# Biaxial strain in the (010) plane as a handle on the maximum zone-centre phonon frequency without LO shift of HfSn3O8 (Pmmm)

I looked for the biaxial strain in the (010) plane that brings the maximum zone-centre phonon frequency without LO shift of HfSn3O8 (Pmmm) to 721.3 cm⁻¹, within 2.0 cm⁻¹, using PBEsol in VASP 6.6.1. Keep in mind that runs are only possible at 0, +1.5, +3 and +4.5 %, so the answer has to be one of those settings.

The first run, at +1.5 %, gives 739.7 cm⁻¹. Too high. With only one point it isn't clear which way to move, so I tried +3 % next and got 729.1 cm⁻¹.

Drawing a straight line through the last two results puts the target at roughly +4.1 %. The closest available setting, +4.5 %, gives 722.3 cm⁻¹. That's within the tolerance, so the search is done.